The task is to find, among 10 films that contain gallium, one with a minimum direct gap within 0.08 eV of 1.33 eV. Each candidate requires a separate r2SCAN calculation in VASP 6.6.1.

The mean nearest-neighbour distance of each candidate is known from earlier calculations and is listed below.

| candidate | crystal structure | film | mean nearest-neighbour distance (Å) |
|---|---|---|---|
| AlGa4P5(11-20) | R3m | 5.8 Å | 2.333 |
| AlGaS3(010) | Cc | 9.6 Å | 2.226 |
| AlGaAsP(11-20) | P3m1 | 9.8 Å | 2.368 |
| ScGaO3(001) | Pnma | 7.5 Å | 1.965 |
| GaAs(110) | zinc blende | 16.0 Å | 2.442 |
| Al2GaSbAs2(100) | I-4m2 | 6.3 Å | 2.491 |
| Ga2InAs3(010) | Cmc2_1 | 10.6 Å | 2.455 |
| AlGa4As5(100) | Imm2 | 4.0 Å | 2.388 |
| Al2GaBi3(010) | Imm2 | 20.2 Å | 2.748 |
| ZnGa2S4(101) | I-42m | 4.7 Å | 2.183 |

The choice is guided by earlier results for films that contain gallium, in which a larger mean nearest-neighbour distance was mostly accompanied by a smaller minimum direct gap.

Starting with AlGaS3(010), the calculated minimum direct gap is 2.47 eV. Since the value lies above the target, Ga2InAs3(010) is chosen for its larger mean nearest-neighbour distance of 2.455 Å. It yields 1.17 eV. From a straight line through the two latest results, the mean nearest-neighbour distance sought is about 2.427 Å, so GaAs(110), whose mean nearest-neighbour distance of 2.442 Å is nearest among those remaining, is calculated next. It gives 1.29 eV. This crystal is the one sought, and the search ends after three runs.